### Search among crystals of space group P3m1 for a crystal with a prescribed Young's modulus

To find a crystal among 10 crystals of space group P3m1 with a Young's modulus of 233 GPa (within 7 GPa), candidates were calculated one after another at the SevenNet-l3i5 level using SevenNet.

Earlier calculations provide the mean nearest-neighbour distance for every candidate, as summarized below.

\begin{tabular}{lr}
\hline
candidate & mean nearest-neighbour distance (Å) \\
\hline
AlGaInAs3 & 2.517 \\
Ti2NbP2C & 2.341 \\
Ta2VCN2 & 2.166 \\
FeNiPt & 2.488 \\
SiSnC2 & 1.985 \\
NbWSi3C5 & 1.934 \\
ScGaInN3 & 2.242 \\
SiSn & 2.575 \\
TaNbC & 2.202 \\
MnZnTeO & 2.210 \\
\hline
\end{tabular}

Among crystals of space group P3m1, a larger mean nearest-neighbour distance has mostly gone with a lower Young's modulus in earlier results, and the choice of candidates is guided by this.

1. Calculated first, SiSnC2 has a Young's modulus of 245 GPa.
2. As the result is too high, TaNbC was taken next because of its larger mean nearest-neighbour distance, 2.202 Å, and it gives 238 GPa.

With 238 GPa, TaNbC meets the target of 233 GPa, after two runs.